**Searching among crystals of two elements for a given minimum direct gap**

This section searches 10 crystals of two elements for a crystal with a minimum direct gap of 1.049 eV, to within 0.200 eV. Each candidate in turn is calculated in VASP with PBE+D3(BJ). Geometries were taken from an earlier relaxation with PBE.

As a guide, the known mean atomic mass of each candidate is collected in the table that follows.

\begin{tabular}{lrr}
\hline
candidate & structure & mean atomic mass (u) \\
\hline
GaN & wurtzite & 41.87 \\
Na3P & P6\_3/mmc & 24.99 \\
SiC & wurtzite & 20.05 \\
CaF2 & P4/mmm & 26.02 \\
MgO & rock salt & 20.15 \\
GeO2 & P3\_221 & 34.88 \\
AlF3 & R-3c & 20.99 \\
GaP & wurtzite & 50.35 \\
AlCl3 & ReO3 type & 33.33 \\
Ga2Se3 & Cc & 75.27 \\
\hline
\end{tabular}

Among crystals of two elements, a higher mean atomic mass has mostly gone together with a smaller minimum direct gap in earlier results, and the search makes use of this. Calculated first, SiC has a minimum direct gap of 3.942 eV. The result lies above the target. The next candidate therefore has a higher mean atomic mass, namely GaN at 41.87 u, and gives 1.716 eV. Fitting a straight line to the last two results gives about 48.41 u as the mean atomic mass for the target. With 50.35 u, GaP is the nearest candidate left, and it comes out at 1.282 eV. Being too high, the value points to a higher mean atomic mass. Accordingly, Ga2Se3 (75.27 u) is calculated next, giving 0.997 eV. With this result inside the tolerance, the search among the crystals stops here.